## Finding the pressure that gives RbI (rock salt) a chosen volume per atom

To find where the volume per atom of RbI (rock salt) equals 48.87 Å³ within 0.50 Å³, we vary the pressure and calculate each setting with PBEsol in VASP. We compute this quantity only at 0, 1, 2 and 4 GPa.

The search begins at 1 GPa, which yields 45.12 Å³.

So far the value is too low. The known trend that pressure lowers the volume per atom points toward 0 GPa, and the run there produces 48.61 Å³.

This run satisfies the tolerance and completes the search.